Adjusting biaxial strain in the (0001) plane to reach a target density in Cr4Mo4CN7 (P3m1)

This section finds the biaxial strain in the (0001) plane at which the density of Cr4Mo4CN7 (P3m1) comes to 7.890 g/cm³, within 0.010 g/cm³, using calculations with PET-MAD-S 1.6 in UPET 0.3.1. Calculations are available only at 0, +0.8, +1.6 and +2.4 %.

The calculation at 0 %, the first in the series, gives 7.988 g/cm³. The value found up to this point is too high. Stretching a crystal usually lowers its density, so the search moves to +1.6 %, where the result is 7.787 g/cm³.

Drawing a straight line through the last two results puts the target near +0.78 %. The run is made at +0.8 %, the nearest available setting, and gives 7.886 g/cm³. That is close enough to the target of 7.890 g/cm³, and the search stops here.